Films that contain silicon and their ionisation energies: finding the one we needed

The search ran over 12 films that contain silicon, looking for an ionisation energy of 4.2 eV within 0.1 eV. Candidates were calculated one after another with PBEsol in CP2K. Before any of this, the crystal structures had been relaxed with PBE. The table below gave the band gap for every candidate, taken from earlier calculations.

| candidate | crystal structure | film | band gap (eV) |
|---|---|---|---|
| MgSiO3(100) | C2/m | 12.6 Å | 4.343 |
| Si4GeSn(100) | Imm2 | 8.1 Å, H-capped | 0.851 |
| SnSiO4(010) | Cmmm | 9.8 Å | 1.223 |
| HfTi2Si3C6(010) | Cm | 14.5 Å | 0.482 |
| Si2Ge3Sn(11-20) | P3m1 | 8.2 Å, H-capped | 1.066 |
| SiO2(100) | I4_1/amd | 7.1 Å | 4.399 |
| Si5PbC6(10-10) | P31m | 14.4 Å | 1.606 |
| Si2SO3(0001) | – | 7 Å, S at the surface | 2.702 |
| SiGeO4(010) | Cc | 13.3 Å | 1.244 |
| Si2GeN4(010) | P2_1/m | 7.5 Å | 0.895 |
| Si2SeO3(0001) | – | 7 Å, Se at the surface | 2.242 |
| Si4GeC3(010) | Cm | 6.4 Å | 0.640 |

Earlier results for films that contain silicon showed that those with a larger band gap mostly had a higher ionisation energy. We used that to guide the choice. We picked Si2GeN4(010) to start with, and it came out at 6.0 eV. Since the result was above the target, we moved to a smaller band gap and took HfTi2Si3C6(010) (0.482 eV), which gave 4.3 eV. That matched the target of 4.2 eV, and the search ended after two runs.